# Adjustment of strain along [110] under uniaxial stress to reach a target mean nearest-neighbour distance in VPt3 (I4/mmm)

Calculations with MEAM in LAMMPS are used to find the strain along [110] under uniaxial stress at which the mean nearest-neighbour distance of VPt3 (I4/mmm) comes to 2.725 Å, to within 0.002 Å. Calculations are available only at -3, -2, -1 and 0 %.

The first run, at 0 %, gives 2.729 Å. Because stretching a crystal usually moves its atoms apart, a value that is too high points to -2 % as the next setting. This run gives 2.698 Å.

As the target falls between the values obtained at -2 % and 0 %, an intermediate run is made at -1 %. The result is 2.725 Å. The value is thus close enough to the target of 2.725 Å, and the search concludes.